## Adjusting biaxial strain in the (0001) plane to reach a target mean nearest-neighbour distance in Al5GaAs3P3 (P3m1)

Calculations at the GFN1-xTB level in tblite are used here to find at which biaxial strain in the (0001) plane the mean nearest-neighbour distance of Al5GaAs3P3 (P3m1) equals 2.4067 Å, within 0.0020 Å. At present, the calculations can be carried out at -2, -1, 0, +1 and +2 % only.

The search begins at 0 %, which gives 2.3952 Å. At present the value is too low. Physics tells us that stretching a crystal usually moves its atoms apart, so +1 % comes next. Its result is 2.4020 Å. Following a linear estimate from the last two results, the target lies near +1.7 %, so the next run is at +2 %. It gives 2.4074 Å. This lies within the tolerance, so the search ends here.